Picking one of the crystals that contain vanadium to match a minimum direct gap

Question: which of 14 crystals that contain vanadium has a minimum direct gap of 4.016 eV, within 0.090 eV? Minimum direct gap was calculated one candidate at a time with HSEsol in VASP 6.6.1. All calculations use structures relaxed previously with PBEsol.

For guidance, the known mean atomic mass of every candidate is listed below.

```
candidate  structure  mean atomic mass (u)
V2ZnCdS7          C2                  45.8
Li3VO4        Pmn2_1                  17.0
TaNbV2O10         P4                  38.3
V2SbAsO8          P1                  35.5
TaVO5             Pm                  44.6
Li2NbVO6          R3                  25.4
V2CdO6          C2/m                  34.5
TaV2BiO10         P4                  46.6
VPb2AsO6        Amm2                  63.6
Cs2LiVS4        Fddd                  56.5
Na3V6N11        P4bm                  26.4
NbVO5             Cm                  32.0
VInC2            R3m                  47.4
VPb2BiO6        Amm2                  77.0
```

Among crystals that contain vanadium, a higher mean atomic mass has mostly gone with a smaller minimum direct gap in earlier results, so the search uses that.

TaNbV2O10 first: 3.083 eV. Since the value is too low, a lower mean atomic mass is needed. Na3V6N11, with 26.4 u, gives 2.035 eV. Na3V6N11 goes the wrong way relative to the trend. Mean atomic mass alone does not decide the outcome. Since the value is too low, a lower mean atomic mass is needed. Li3VO4, with 17.0 u, gives 5.742 eV. Linear estimate from the last two points: mean atomic mass about 21.4 u. Nearest candidate left: Li2NbVO6 at 25.4 u. Result: 4.033 eV. That is close enough to 4.016 eV to be within the tolerance, so this crystal is the one sought.